At what biaxial strain in the (110) plane does the magnetocrystalline anisotropy energy of Ni (fcc) come to 0.028 meV/atom, within 0.001 meV/atom? This is settled by calculations with GPAW using LDA. It should be kept in mind that the available settings are limited to 0, +0.5, +1 and +1.5 %.

A calculation at 0 % provides the starting value of 0.000 meV/atom. A value that is too low at the very end of the range leaves only the settings on one side to be tried, and the search accordingly moved to +1 %, where the result was 0.018 meV/atom.

Drawing a straight line through the last two points suggests roughly +1.56 %, so the run is made at the nearest setting, +1.5 %, which yields 0.027 meV/atom. The result is therefore close enough to the target, and the search concluded after three runs.